The question is at which pressure the mean nearest-neighbour distance of AlH3 (R-3c) reaches 1.714 Å, within 0.001 Å. This is answered by calculations with PBEsol in Quantum ESPRESSO. It should be kept in mind that calculations are possible at 0, 1.5, 3, 4.5 and 6 GPa and at no other settings.

Starting at 0 GPa, the result is 1.725 Å. The value so far is too high. Since pressure usually brings the atoms closer together, the next run uses 3 GPa, which gives 1.712 Å. The target is bracketed by 0 GPa and 3 GPa. At 1.5 GPa, which lies between them, 1.718 Å is obtained. No available setting reaches the target of 1.714 Å within tolerance. It is bracketed by the neighbouring settings 1.5 GPa and 3 GPa, of which 3 GPa is closer, with 1.712 Å. From a straight line between the two results, the target would be met at about 2.5 GPa.